Searching films that contain oxygen for a wanted electron affinity

The task was to find a crystal with an electron affinity of 1.212 eV, within 0.100 eV, among 9 films that contain oxygen. Calculations used BLYP in VASP 6.6.1, one crystal after another. A prior relaxation with r2SCAN supplied the crystal structures.

We started from earlier results. The table gives the band gap for each candidate.

| candidate | crystal structure | film | band gap (eV) |
|---|---|---|---|
| MgTaNbO6(100) | P-42_1m | 9.5 Å | 2.83 |
| KClO3(010) | P2_1/m | 5.6 Å | 5.59 |
| Sc2HfGeO7(010) | Cm | 13.2 Å | 3.85 |
| MgZnO2(11-20) | R3m | 4.8 Å | 2.06 |
| TaRhO4(110) | I4_1md | 4.7 Å | 0.90 |
| AgReO4(001) | I4_1/a | 8.5 Å | 1.95 |
| CdO(11-20) | wurtzite | 7.3 Å | 0.73 |
| Nb2O5(010) | Pmmn | 12.9 Å | 1.39 |
| YNbO4(001) | P2/c | 10.5 Å | 3.53 |

Earlier results for films that contain oxygen showed a pattern. Those with a larger band gap mostly had a smaller electron affinity. This guided the choice.

1. First came MgZnO2(11-20). Its electron affinity was 3.244 eV.
2. That was too high. So a crystal with a larger band gap came next: Sc2HfGeO7(010), with 3.85 eV. It gave 2.648 eV.
3. This was too high. We picked KClO3(010), with a larger band gap of 5.59 eV. The result was 1.226 eV.

This crystal met the target of 1.212 eV. The search ended.